Identifying a crystal with a target minimum direct gap among crystals that contain lithium

We sought, among 10 crystals that contain lithium, a crystal with a minimum direct gap of 2.576 eV to within 0.080 eV. Candidates were calculated one after another with LDA using GPAW.

As a starting point, the table below lists the mean nearest-neighbour distance of each candidate as obtained in earlier calculations.

```
candidate     structure  mean nearest-neighbour distance (Å)
SrLiP             P-62m                                2.838
LiGaO2         I4_1/amd                                1.976
LiIn2AgS4           I-4                                2.411
LiZnSb     half-Heusler                                2.689
NaLi2As         Heusler                                2.722
LiZnAs     half-Heusler                                2.514
LiZnN      half-Heusler                                2.076
LiZnP      half-Heusler                                2.428
LiIO3              P6_3                                1.908
Li4NCl             R-3m                                2.048
```

Earlier results for crystals that contain lithium show that those with a larger mean nearest-neighbour distance mostly have a smaller minimum direct gap. This trend was used to guide the choice among the candidates.

The calculation for LiZnN, taken first, gives 0.930 eV. As the result falls short of the target, we turned to a crystal with a smaller mean nearest-neighbour distance, namely LiGaO2 (1.976 Å), which yields 3.710 eV. Fitting a straight line to the last two points, the target corresponds to a mean nearest-neighbour distance near 2.017 Å. Li4NCl, at 2.048 Å, is the nearest candidate left and yields 2.031 eV. With the target set at 2.576 eV, the search did not yield a matching crystal. The rule applied throughout, together with the results obtained, constrains the mean nearest-neighbour distance of the wanted crystal to lie between 1.976 Å and 2.048 Å. None of the candidates not yet examined falls in this window, and the best approximation remains Li4NCl, with 2.031 eV.